Strain along [001] under uniaxial stress needed to reach a target mean nearest-neighbour distance for Ba2ZrTiO6 (Fm-3m)

Using LAMMPS with rigid-ion Morse, we look for the strain along [001] under uniaxial stress at which the mean nearest-neighbour distance of Ba2ZrTiO6 (Fm-3m) comes to 2.1707 Å, to within 0.0010 Å. Sampling is restricted to -3.6, -2.4, -1.2 and 0 %, with nothing in between.

First run: 0 %, giving 2.1796 Å.

Next is -1.2 %, chosen because stretching a crystal usually moves its atoms apart and the value so far is too high. It gives 2.1707 Å. This falls within the tolerance, so the search for 2.1707 Å ends with two runs.